We look for a crystal among 16 crystals that contain antimony with a formation energy of -0.7002 eV/atom. A result within 0.0300 eV/atom counts. Each candidate is calculated on its own with r2SCAN in VASP 6.6.1. For each candidate, the mean atomic mass is known in advance. The values are listed here.

```
candidate        structure  mean atomic mass (u)
RuSb4               P2_1/c                   118
Al4Tl4SbAs3P4         P3m1                    87
Mg6Sb3As              R-3m                    59
AlIn7Sb7As              Pm                   110
AlGaIn2Sb4            Pmm2                   102
Pt2Sb2PCl             P2_1                   117
Zr4GeSb7                Pm                   107
Li6BiSb               R-3m                    47
Ga2InBi2Sb            P3m1                   132
Al3Sb2P                 Cm                    59
Na3SbSe4             I-43m                    63
Al2Ga6In4Sb9As3         Cm                    94
MnAlSbS                R3m                    59
AlIn4Sb5               R3m                   110
AgSbTe2             P4/mmm                   121
Al2InSbAs2            P3m1                    73
```

I used a trend from earlier results for crystals that contain antimony. In these, a higher mean atomic mass mostly comes with a higher formation energy.

For RuSb4, the first candidate, we get -0.0324 eV/atom. This is too high. So we pick a crystal with a lower mean atomic mass: Li6BiSb, with 47 u. It gives -0.6986 eV/atom. That matches the target of -0.7002 eV/atom within the tolerance. The search ends with this crystal.